Finding the share of W replaced by Mo that gives WO3 (P6/mmm) the wanted Debye temperature

Using PET-MAD-S 1.6 in UPET 0.3.1, we look for the share of W replaced by Mo at which the Debye temperature of WO3 (P6/mmm) equals 630.8 K to within 7.0 K. Keep in mind that calculations are available only at 0, 33.3, 66.7 and 100 %, so the answer has to be one of these settings.

The first run, at 33.3 %, gives 594.1 K. The value is below the target. With only one point we cannot yet tell the direction, so we try 100 %, which gives 688.1 K. Drawing a straight line through the last two results, we expect the target at about 59 %. The nearest setting we can use is 66.7 %, and it gives 635.7 K. The target is met within the tolerance, and the search is complete.